**Matching a wanted density of states near the Fermi level within a set of crystals of space group P4/mmm that contain germanium**

Here we search 10 crystals of space group P4/mmm that contain germanium for a density of states near the Fermi level of 0.154 states/eV per atom, allowing 0.010 states/eV per atom. The calculations use r2SCAN in GPAW and treat one candidate at a time.

The table below lists the mean atomic mass of each candidate, which is already known.

| candidate | mean atomic mass (u) |
|---|---|
| PtGeTeSe | 118.57 |
| Cd7Ge | 107.44 |
| ZnIn2GeO6 | 46.36 |
| Ba2GePbO6 | 65.05 |
| CaGe2Sn | 76.01 |
| ZnGeTe2 | 98.30 |
| NiRuGe2 | 76.26 |
| ZrTiGe2 | 71.09 |
| Ta3Ge5 | 113.25 |
| VWSi2Ge2 | 72.70 |

For crystals of space group P4/mmm that contain germanium, earlier results suggest a simple trend: the mean atomic mass and the density of states near the Fermi level tend to rise together, so a higher mean atomic mass mostly means a higher density of states near the Fermi level. We let this trend guide the search. The first candidate is VWSi2Ge2, and its density of states near the Fermi level comes out as 0.327 states/eV per atom. This is too high, so we turn to a crystal with a lower mean atomic mass: ZnIn2GeO6, whose mean atomic mass is 46.36 u. It gives 0.133 states/eV per atom. The result is below the target. We therefore choose a candidate with a higher mean atomic mass, namely Ba2GePbO6 at 65.05 u, and obtain 0.254 states/eV per atom. At this point the search has found no crystal that fits. The wanted mean atomic mass should lie between 46.36 u and 65.05 u, as the results and the guiding rule indicate, and no candidate left to try lies in that range. Across three runs, the closest value was 0.133 states/eV per atom, for ZnIn2GeO6.